The target is a volume per atom of 10.612 Å³ for Ta2VC3 (Immm), with a tolerance of 0.030 Å³. The setting varied is biaxial strain in the (001) plane. Each run is a PBE calculation in GPAW. No setting other than -2.4, -1.2, 0, +1.2 and +2.4 % is open for a run.

The first run, at −2.4 %, gives 10.274 Å³.

The last result was too low. The choice of the next setting follows from the fact that stretching a crystal usually gives it more volume. That setting is 0 %. It yields 10.609 Å³. That is within the allowed distance from 10.612 Å³. The search is complete.